The question addressed was at what pressure the volume per atom of SrCaZrHfO6 (F-43m) would be 13.7 Å³, with a tolerance of 0.1 Å³. It was answered by a series of PET-OMat-S calculations in UPET. No settings other than 0, 3, 6 and 12 GPa could be used for the runs.

The first run, at 3 GPa, gave 13.9 Å³. The current value was too high, and because pressure lowers the volume per atom, the search turned to the side this implied. At 6 GPa the result was 13.7 Å³. This met the target of 13.7 Å³ within the tolerance, and no further runs were made.